### Finding the pressure that gives Li2NbBiO6 (P4/m) its wanted lattice parameter c

At which pressure does the lattice parameter c of Li2NbBiO6 (P4/m) reach 3.960 Å, within 0.005 Å? Calculations with r2SCAN in VASP answer this. The available runs use 0, 4, 8 and 16 GPa, and nothing lies in between.

A first run at 0 GPa returns 4.009 Å. The current result is too high. Since pressure usually shortens the lattice parameters, the next run moves to 8 GPa, which gives 3.957 Å.

The result falls within the tolerance, which completes the search. The runs suggest, by interpolation, that exactly 3.960 Å lies at about 7.54 GPa.